### Search over biaxial strain in the (001) plane for a target minimum direct gap of Na2Li3F5 (I4/mmm)

Using PW91 in VASP, I searched for the biaxial strain in the (001) plane at which Na2Li3F5 (I4/mmm) has a minimum direct gap of 6.85 eV, within 0.03 eV. Before the calculations, the crystal structures had been relaxed with PBEsol. My runs can be set up at -3, -1.5, 0, +1.5 and +3 % and nowhere else.

The first run, at 0 %, gives 7.09 eV. Too high, but from one run alone I could not tell which way to move. A second run at -1.5 % gives 7.27 eV. A straight line through the two latest runs points to about +2.0 %. The nearest available setting is +1.5 %, where I obtained 6.91 eV. The change went the right way but fell short. Going further, to +3 %, gives 6.74 eV. No available setting meets the target. The results for the neighbouring settings +1.5 % and +3 % enclose 6.85 eV, yet both fall outside the tolerance. I list +1.5 % as the closest, with 6.91 eV, and linear interpolation between the two gives about +2.0 %.